Finding the biaxial strain in the (0001) plane that gives HgTe (P3_221) a target density

At what biaxial strain in the (0001) plane does HgTe (P3_221) reach a density of 8.94 g/cm³, to within 0.02 g/cm³? Calculations with PBEsol in the unnamed code can settle this. For this one, runs can be done at 0, +0.75, +1.5 and +2.25 % and nowhere in between.

A first calculation at 0 % comes out at 9.13 g/cm³. At this point the result is too high. The physics helps here: stretching a crystal usually lowers its density. So +1.5 % is the sensible next step, and it returns 8.99 g/cm³. The linear estimate through the last two runs is about +2.04 %. Running the nearest setting, +2.25 %, gives 8.91 g/cm³. So the search finishes without a setting that works. The target 8.94 g/cm³ lies between the values for the adjacent settings +1.5 % and +2.25 %, and neither is within tolerance. +2.25 % is the nearer of the two at 8.91 g/cm³. Drawing a straight line between them gives an estimate of about +1.97 %.